The biaxial strain in the (001) plane is varied until the density of TiTaMo4 (P2/m) equals 10.92 g/cm³ to within 0.02 g/cm³. Each run is a calculation with PET-OMAD-S in UPET. Calculations are available only at the following settings: -1.5, -0.75, 0, +0.75 and +1.5 %.

A first calculation is carried out at 0 %. It gives 10.84 g/cm³. With the value too low, the relation that stretching a crystal usually lowers its density determines the side on which to continue. The run at -1.5 % returns 10.98 g/cm³.

The straight line through the two latest results crosses the target at about -0.86 %. Accordingly, the next run is made at -0.75 %, the closest available setting. It gives 10.91 g/cm³. This value agrees with the target of 10.92 g/cm³ within the tolerance, so no further run is required.